The task: find the biaxial strain in the (100) plane that gives Pd2SiGe (Pmn2_1) an in-plane stress of 0.67 GPa, within 0.20 GPa. We calculate with PBEsol in GPAW. We restrict the search to the settings we can compute, which are -2, -1, +1 and +2 %.

The search starts at −1 %, with a result of −0.90 GPa.

Physics points the way here: more stretching needs more tensile stress. With the value too low, we pick +2 %. The result is 1.77 GPa.

Fit a straight line to the last two points. It predicts the target at about +0.8 %. At +1 %, the nearest setting, we obtain 0.66 GPa.

This meets the target of 0.67 GPa. The search ends.